Search over biaxial strain in the (0001) plane for a chosen strain normal to the plane in Al2AsP (R3m)

Runs with PET-OMat-S in UPET are used to find the biaxial strain in the (0001) plane at which Al2AsP (R3m) has a strain normal to the plane of −0.22 %, to within 0.05 %. Calculations are available only at the following settings: -1, -0.5, +0.5 and +1 %.

The search begins at −0.5 %, which gives 0.25 %. It is known that a crystal that is stretched in a plane usually gets thinner across it. With the current value too high, the next run therefore uses +0.5 % and returns −0.25 %. The result agrees with the target of −0.22 % within the tolerance, so the search stops here. An interpolation between the runs places exactly −0.22 % at about +0.440 %.